# Adjusting biaxial strain in the (010) plane to reach a target density of states near the Fermi level in TiWO4 (Cmmm)

For TiWO4 (Cmmm), the biaxial strain in the (010) plane is varied until the density of states near the Fermi level comes to 0.677 states/eV per atom within 0.005 states/eV per atom, with each run calculated by PBEsol in VASP 6.6.1. For now, the runs are limited to the settings 0, +1, +2 and +3 %.

The search begins at 0 %, which gives 0.586 states/eV per atom. Too low at the extreme setting means the remaining settings are all on one side. The next run uses +2 % and returns 0.642 states/eV per atom. Following a linear estimate from the last two results, the target lies near +3.2 %, so the next run is at +3 %. It gives 0.678 states/eV per atom. Being within the tolerance, this result concludes the search.